Here is a search problem. Which of these 16 crystals that contain molybdenum has a mean nearest-neighbour distance of 2.5698 Å to within 0.0200 Å? We answer it with UPET at the PET-OMat-S+D3(BJ) level, one candidate after another. For every candidate the mean atomic mass is already known. Here it is:

```
candidate           mean atomic mass (u)
WMoSe4 (C2/m)                         99
WMo3S8 (P-6m2)                        61
LaMgTlMoO6 (F-43m)                    56
Mo2Se3S (P-3m1)                       77
MoSeS (R3m)                           69
WMo3Se4S4 (P3m1)                      76
WMo3Se5S3 (P3m1)                      80
W3MoTe4Se4 (Pmm2)                    123
RbLaMgMoO6 (F-43m)                    44
ZrWMoO8 (P3m1)                        45
W3MoTe2Se6 (Pmm2)                    115
Mo4TeSe7 (Cm)                         89
NaLaMgMoO6 (F-43m)                    38
WMoTe2Se2 (Imm2)                     115
Mo4Te2Se5S (P3m1)                     89
MoSe2 (R3m)                           85
```

For crystals that contain molybdenum, earlier results show the mean atomic mass and the mean nearest-neighbour distance mostly rising together, so a higher mean atomic mass suggests a larger mean nearest-neighbour distance. That guides our choice.

First up is LaMgTlMoO6, with a result of 2.1136 Å. This is too low, so a crystal with a higher mean atomic mass is chosen next: W3MoTe2Se6, with a mean atomic mass of 115 u. It gives 2.5657 Å. The result is close enough, so the search can stop here with this crystal.